At which pressure does the basal-plane lattice thermal conductivity at 300 K of SiC (R3m) come to 482.3 W/(m K), within 10.0 W/(m K)? This question is answered here with PBEsol calculations in VASP 6.6.1. Only the settings 0, 5, 10 and 20 GPa were available for the runs.

A first run was made at 0 GPa and gave 417.6 W/(m K). A value below the target was obtained in the first run, which used a setting at one end of the range. The search is therefore continued on the one remaining side, with 10 GPa. The result is 546.3 W/(m K). A straight line through the last two runs reaches the target at about 5.0 GPa, so the next run was made at the nearest available setting, 5 GPa, which gives 482.8 W/(m K). This value is sufficiently close to the target, and so no further runs were needed.